The task: among 11 crystals that contain bismuth, find one with a band gap of 1.019 eV, within 0.080 eV. Each candidate is calculated in turn with r2SCAN+rVV10 in the unnamed code. From earlier calculations, we already have the volume per atom for each candidate:

| candidate | volume per atom (Å³) |
|---|---|
| BiI (zinc blende) | 51.5 |
| Ba2TaBiO6 (P4/mmm) | 15.7 |
| KHf2BiO6 (I-42m) | 13.4 |
| Li2VBiO6 (R3) | 10.8 |
| SnBiBr (P3m1) | 29.9 |
| AuPtSn6Bi2 (C2) | 25.5 |
| ZrTiCo2Bi2 (P-4m2) | 18.6 |
| BiSbTe2S (R3m) | 30.9 |
| AlGa3Bi2As2 (Cmm2) | 26.8 |
| GeBiSb3S7 (P3m1) | 23.9 |
| BiFeO3 (R3c) | 12.3 |

Earlier results for crystals that contain bismuth show a trend. Those with a larger volume per atom mostly have a smaller band gap. This guides the choice. Candidate one is Li2VBiO6. Its calculated band gap is 1.607 eV. Above target, so the search turns to a larger volume per atom. ZrTiCo2Bi2 has 18.6 Å³ and gives 1.049 eV. The search ends with ZrTiCo2Bi2. Its value of 1.049 eV lies within the tolerance. Total: two runs.